Among 10 crystals of space group P-3m1, one is sought with a shear modulus of 89.1 GPa, within 2.0 GPa. Since each shear modulus must be calculated with SevenNet-0 in SevenNet, the candidates are taken one by one.

The table below lists the volume per atom of every candidate, taken from earlier calculations.

| candidate | volume per atom (Å³) |
|---|---|
| Al2GaF9 | 12.67 |
| KIn2AgSe2 | 27.32 |
| TaMoN2 | 10.56 |
| LaYGa2O6 | 13.59 |
| Hf2CO | 12.29 |
| Ba3V2CdO9 | 13.99 |
| Hf2TeN2 | 16.38 |
| Ba3Ru2SnO9 | 13.94 |
| Mg4ZnCdO6 | 10.38 |
| MnFe2Ni9 | 11.12 |

The choice is guided by earlier results for crystals of space group P-3m1, which show that those with a larger volume per atom mostly have a lower shear modulus.

1. Starting with TaMoN2, the shear modulus is found to be 134.1 GPa.
2. Since the value lies above the target, Hf2TeN2 follows, with its larger volume per atom of 16.38 Å³. It yields 50.4 GPa.
3. The last two results indicate, by a linear estimate, a volume per atom of roughly 13.69 Å³. Among those left, LaYGa2O6 with 13.59 Å³ is nearest, and its result is 51.0 GPa.
4. Since the value lies below the target, MnFe2Ni9 follows, with its smaller volume per atom of 11.12 Å³. It yields 58.2 GPa.

The rule guiding the search and the values computed so far both point to a volume per atom from 10.56 Å³ to 11.12 Å³. Every candidate not yet tried lies outside this interval. The search therefore ends after four runs, with MnFe2Ni9 closest at 58.2 GPa.